The goal is a volume per atom of 9.446 Å³, within 0.020 Å³, for AlGa2BN4 (P3m1), and the setting we vary is the pressure. All runs use PBEsol in VASP. Runs are only possible at the following settings: 0, 2, 4, 6 and 8 GPa.

A first run at 6 GPa comes out at 9.529 Å³. Our current value is too high. Physics points the way here: pressure lowers the volume per atom. Following that, we moved to 8 GPa and obtained 9.450 Å³. The result is within the tolerance, which completes the search after two runs.